Adjustment of strain along [001] under uniaxial stress to meet a volume per atom specification for Fe2CoNi2 (I4mm)

To find the strain along [001] under uniaxial stress that brings the volume per atom of Fe2CoNi2 (I4mm) to 10.568 Å³ (within 0.005 Å³), a series of PBEsol calculations was run in VASP 6.6.1. Runs are available only at -3.6, -2.4, -1.2 and 0 %.

Starting at −2.4 % yields 10.597 Å³. Current result: too high. It is known that stretching a crystal usually gives it more volume. That points to −3.6 %, which gives 10.569 Å³. Since this is within tolerance, the search ends after two runs.